### Biaxial strain in the (001) plane required for a chosen volume per atom in Y2Mg3As4 (P-43m)

At what biaxial strain in the (001) plane does the volume per atom of Y2Mg3As4 (P-43m) reach 29.49 Å³, within 0.03 Å³? We answer this with MACE-MPA-0 calculations in MACE. The settings open to us are limited to -0.75, 0, +0.75 and +1.5 %.

The run at +0.75 % comes out at 29.71 Å³.

Because stretching a crystal usually gives it more volume, a result that is too high calls for a move towards 0 %. That run gives 29.49 Å³. This is close enough to 29.49 Å³, and the search ends after two runs.